## Screening crystals that contain potassium for a target mean nearest-neighbour distance

Which of 9 crystals that contain potassium has a mean nearest-neighbour distance of 2.115 Å, to within 0.040 Å? We calculate the mean nearest-neighbour distance with PBE in CP2K 2026.2, one candidate at a time. For every candidate the mean atomic mass is known beforehand, and we list it below.

| candidate | structure | mean atomic mass (u) |
|---|---|---|
| KTiSn2O6 | Amm2 | 42.0 |
| K2InAuBr6 | Fm-3m | 86.9 |
| KPH2 | P2_1/m | 18.0 |
| K3Ta2NbO9 | P4/mmm | 47.7 |
| KTiSO | Pmm2 | 33.8 |
| KLaTeS | R3m | 84.4 |
| K2Ba3Ca3 | R3m | 76.3 |
| KNbSe3 | R3m | 73.8 |
| KNbF6 | P4_2/mcm | 30.7 |

For crystals that contain potassium, earlier results suggest that mean atomic mass and mean nearest-neighbour distance mostly rise together. A candidate with a higher mean atomic mass is therefore likely to have a larger mean nearest-neighbour distance, and we choose accordingly. Starting with KPH2, we obtain 1.821 Å. Too low, then, and so the next candidate should have a higher mean atomic mass. We take KNbF6 (30.7 u) and find 2.014 Å. The last two results, joined by a straight line, reach the target at a mean atomic mass of roughly 37.3 u. KTiSO, with 33.8 u, is the nearest candidate left, and its result is 2.237 Å. With three runs completed, the search has found nothing, and it is worth seeing why it stops. The rule guiding the search, applied to the results so far, calls for a mean atomic mass between 30.7 u and 33.8 u when aiming at 2.115 Å. No untried candidate falls between those values. The closest we came was 2.014 Å, for KNbF6.